### Finding a crystal with the wanted work function among films with (11-20) faces that contain carbon

We look for a crystal with a work function of 3.432 eV, give or take 0.080 eV, among 13 films with (11-20) faces that contain carbon. The work function is computed for one candidate after another, with PBE in GPAW 26.7.0.

Below is the mean nearest-neighbour distance of each candidate, as found in earlier calculations.

```
candidate        crystal structure   film  mean nearest-neighbour distance (Å)
SiGe2C(11-20)                 P3m1  5.4 Å                               2.0835
TaVC2(11-20)                  R-3m  7.7 Å                               2.0651
Ti2C(11-20)                   R-3m  7.7 Å                               2.0653
WSiC2(11-20)                  P3m1  7.8 Å                               1.9017
Ba2ScAsC(11-20)              P-6m2  6.3 Å                               2.7306
HfMoC(11-20)                  P3m1  7.8 Å                               2.1061
Y2C(11-20)                    R-3m  7.2 Å                               2.2914
SiPbC2(11-20)                 P3m1  8.5 Å                               2.0015
Si2GeC(11-20)                  R3m  6.8 Å                               2.0148
GeC(11-20)                    R-3m  4.9 Å                               1.7085
SiGePbC(11-20)                 R3m  7.7 Å                               2.0630
WMoC(11-20)                    R3m  7.5 Å                               2.0614
TaNbC2(11-20)                P-6m2  9.3 Å                               2.0961
```

In earlier results for films with (11-20) faces that contain carbon, the ones whose mean nearest-neighbour distance is larger mostly have a work function that is smaller, so the mean nearest-neighbour distance is a useful guide here.

The search begins with SiGe2C(11-20). Its work function is 4.966 eV. Being too high, this points towards a larger mean nearest-neighbour distance. The candidate Ba2ScAsC(11-20), with a mean nearest-neighbour distance of 2.7306 Å, gives 2.780 eV. Too low a value calls for a smaller mean nearest-neighbour distance. The candidate Y2C(11-20), with 2.2914 Å, is calculated next and gives 2.777 eV. With Y2C(11-20), the result went the wrong way despite the rule of thumb. The mean nearest-neighbour distance is not the whole story, but we continue. Since the value fell short of the target, the next candidate was chosen with a smaller mean nearest-neighbour distance. The calculation for TaNbC2(11-20) (2.0961 Å) yielded 4.073 eV. Following a straight line through the two latest results, we aim for a mean nearest-neighbour distance of about 2.1927 Å. That points to HfMoC(11-20) (2.1061 Å), which gives 3.395 eV. This is the crystal we were looking for, so the search stops here.